The task is to identify, from 11 crystals of three elements, a crystal whose Debye temperature equals 138.2 K within 10.0 K. I proceed candidate by candidate, calculating the Debye temperature with PBEsol in GPAW. From earlier calculations, the volume per atom of each candidate is already known. I list these values in the following table.

| candidate | structure | volume per atom (Å³) |
|---|---|---|
| Mg3BiAs | C2/m | 24.4 |
| LuMg3Sc2 | P-3m1 | 23.3 |
| TaSbO5 | Pmc2_1 | 13.7 |
| MnGaCo2 | Heusler | 11.3 |
| KMgP | P4/nmm | 24.4 |
| NaInTe2 | R-3m | 29.5 |
| Hg4TeSe3 | Pmm2 | 30.4 |
| KLi2Sb | Heusler | 22.6 |
| LiIn2Pt | Heusler | 17.2 |
| Cs2PtCl6 | Fm-3m | 29.3 |
| Sc2TiB6 | R-3m | 9.3 |

For crystals of three elements, previous results indicate that the Debye temperature is mostly lower when the volume per atom is larger. This tells me which candidate to take next.

I began with LuMg3Sc2, for which the Debye temperature comes out as 304.7 K.

Too high. The next choice is therefore Cs2PtCl6, with a larger volume per atom of 29.3 Å³. Its result is 137.1 K.

That matches the target of 138.2 K, and the search among the crystals is complete.